**Screening crystals that contain hafnium by volume per atom**

There are 13 crystals that contain hafnium to choose from. We want one whose volume per atom is 10.6 Å³, to within 0.8 Å³. The volume per atom is calculated for each candidate in turn, with SevenNet at the SevenNet-l3i5+D3(BJ) level.

The table below gives the known mean atomic mass of each candidate.

| candidate | structure | mean atomic mass (u) |
|---|---|---|
| HfTiO4 | P2_1 | 48.4 |
| ZrHfSe2S2 | Cm | 82.0 |
| HfTiBr8 | P2 | 86.6 |
| HfSnSe2S2 | P3m1 | 86.5 |
| HfTi2Pb3O9 | Cm | 69.3 |
| HfGe3O8 | C2/m | 43.7 |
| RbHf2AlO6 | P4/mmm | 56.5 |
| HfTiPb2O6 | P4/mmm | 73.7 |
| CaHf2PbO6 | I-42m | 70.0 |
| Hf4SeS7 | P3m1 | 84.8 |
| ZrHfI4Cl4 | P2 | 91.9 |
| Ba2HfTiO6 | Pmm2 | 59.7 |
| HfPdSi | Pnma | 104.3 |

Among crystals that contain hafnium, a higher mean atomic mass mostly goes with a larger volume per atom. This comes from earlier results. It helps us pick the next candidate. We start with ZrHfSe2S2. The result is 23.2 Å³. Above target. The next choice is RbHf2AlO6, with a lower mean atomic mass of 56.5 u. Its result is 14.4 Å³. A linear estimate from the last two points suggests a mean atomic mass near 45.5 u. The closest remaining crystal is HfGe3O8, at 43.7 u. The result is 10.3 Å³. This is the crystal the search was after. It took three runs to find it.